Shear strain between [1-100] and [11-20] as a control on the mean nearest-neighbour distance of Mo2SeS3 (P-3m1)

We ask at which shear strain between [1-100] and [11-20] the mean nearest-neighbour distance of Mo2SeS3 (P-3m1) reaches 2.405 Å, within 0.001 Å, and answer this with PBE+D3(BJ) calculations in GPAW 26.7.0. Calculations are available only at the following settings: 0, +1.5, +3 and +4.5 %.

Starting at +3 %, the result is 2.411 Å.

This is too high, and a single run does not show which way to go, so a second run is made at +4.5 %. It gives 2.405 Å. This meets the target of 2.405 Å within the tolerance, which concludes the search after two runs.